The goal is the pressure that brings the density of GaCuSeS (Cc) to 5.351 g/cm³, within 0.020 g/cm³. We calculate with PBEsol in VASP 6.6.1. Runs exist only at the following settings: 0, 2, 4 and 8 GPa.

The first run, at 0 GPa, gives 5.115 g/cm³. Because the value is too low and pressure raises the density, the search chooses 2 GPa next. That run returns 5.239 g/cm³.

A straight line through the last two runs reaches the target at about 3.8 GPa. The nearest available setting is 4 GPa, which gives 5.354 g/cm³. This lies within the tolerance, so the search stops.